The aim is to find the biaxial strain in the (0001) plane at which Ta3Nb2C5 (R-3m) has an in-plane stress of 3.12 GPa, to within 0.60 GPa. The runs use PBEsol in VASP 6.6.1. The choice is limited to -1, -0.5, +0.5 and +1 %. Settings in between can't be run.

We start at +1 % and get 6.17 GPa.

The value so far is too high. Since more stretching needs more tensile stress, the next setting to try is -0.5 %. It gives -3.26 GPa.

Going by a straight line through the last two results, the target should be near +0.51 %. At +0.5 %, the nearest setting, we get 3.15 GPa.

That is within the tolerance, so the search stops here.